The target is a linear thermal expansion coefficient at 300 K of 39 ×10⁻⁶/K, with a tolerance of 1 ×10⁻⁶/K, among 8 crystals that contain lithium. Each candidate is calculated in turn with LDA in Quantum ESPRESSO 7.5.

The table below lists the Debye temperature of each candidate, taken from earlier calculations.

| candidate | structure | elastic Debye temperature (K) |
|---|---|---|
| LiBr | rock salt | 297 |
| LiAlGe | half-Heusler | 503 |
| Li2O | antifluorite | 1006 |
| Li2S | antifluorite | 612 |
| LiCl | rock salt | 460 |
| Li2Al2SiGe | P-4m2 | 570 |
| LiI | rock salt | 221 |
| LiAlSi | half-Heusler | 669 |

For crystals that contain lithium, earlier results suggest that the linear thermal expansion coefficient at 300 K is mostly smaller where the Debye temperature is higher. Candidates are chosen with this in mind.

Starting with Li2Al2SiGe, the calculation gives 12 ×10⁻⁶/K.

Since the value is below the target, a candidate with a lower Debye temperature is chosen: LiBr, at 297 K. Its result is 39 ×10⁻⁶/K.

This crystal is the one that was looked for, found after two runs.